# Finding the biaxial strain in the (11-20) plane that gives TiCoGe (P-62m) a chosen volume per atom

In this example we want to find the biaxial strain in the (11-20) plane at which the volume per atom of TiCoGe (P-62m) comes to 14.11 Å³, within 0.03 Å³. We answer this with calculations using PET-OMat-S in UPET. Only -1.2, 0, +1.2 and +2.4 % are available as settings for the runs, and any answer must be chosen from among them.

Our first calculation, at +1.2 %, yields 13.94 Å³. With a value that is too low, we can use what physics tells us to pick the next setting. In this case stretching a crystal usually gives it more volume, which points toward +2.4 %, and that setting gives 14.12 Å³. This is close enough to 14.11 Å³ to count as a match, so no further runs are needed. In total we made two runs. Between the runs, the value would pass through exactly 14.11 Å³ at about +2.33 %, according to interpolation.